Using vdW-DF-C09 in SIESTA, we look for the strain along [0001] under uniaxial stress that brings the minimum direct gap of MgHgO2 (R-3m) to 2.20 eV, within 0.03 eV. Runs are available at -1.2, 0, +1.2 and +2.4 % and at no other setting, so the answer must be one of these.

Our first setting is +1.2 %. It gives 1.99 eV. We fall short of the target, but one point does not tell us which way to move. A second run at −1.2 % gives 2.38 eV. The last two runs, joined by a straight line, put the target at about −0.1 %. We take 0 % as the nearest setting and find 2.19 eV. This is within the tolerance, so the search stops here.